### Which strain along [11-20] under uniaxial stress brings the density of MnTe (NiAs type) to a set value?

You vary the strain along [11-20] under uniaxial stress for MnTe (NiAs type) until its density comes to 7.546 g/cm³ within 0.004 g/cm³. The calculations run in GPAW 26.7.0 with PBEsol. For this task, you pick your runs from -2, -1, 0, +1 and +2 % and from nothing else.

You start at 0 % and obtain 7.523 g/cm³. The current value is too low. From physics we know that stretching a crystal usually lowers its density, so -1 % is the sensible next choice. It yields 7.547 g/cm³. With this result the search is complete.